Which of the crystals of space group C2/m has the maximum zone-centre phonon frequency without LO shift we are after?

Which of 11 crystals of space group C2/m has a maximum zone-centre phonon frequency without LO shift of 250 cm⁻¹, to within 20 cm⁻¹? We calculate the maximum zone-centre phonon frequency without LO shift for one candidate at a time, using PBEsol in Quantum ESPRESSO. Before we begin, it helps to look at the mean nearest-neighbour distance of each candidate, known from earlier calculations.

| candidate | mean nearest-neighbour distance (Å) |
|---|---|
| Mg3ZnSe4 | 2.68 |
| LiAsSe2 | 2.49 |
| AlInO3 | 1.84 |
| KTlO | 2.44 |
| Mg3HgF8 | 2.01 |
| Sr2SiCN4 | 1.70 |
| ScIn2Cu3O6 | 1.90 |
| AlInCu2O4 | 1.88 |
| Mg3ZnS4 | 2.55 |
| Y2ScInN4 | 2.33 |
| Mg3ZnO4 | 2.11 |

For crystals of space group C2/m, earlier results suggest that the maximum zone-centre phonon frequency without LO shift is mostly lower where the mean nearest-neighbour distance is larger. This is our guide in choosing the next candidate.

We start with KTlO, whose maximum zone-centre phonon frequency without LO shift comes out as 357 cm⁻¹. Too high. Following the rule of thumb, we move to a larger mean nearest-neighbour distance and try LiAsSe2 (2.49 Å), which gives 263 cm⁻¹. The result is near enough to 250 cm⁻¹, and this crystal is the one we wanted.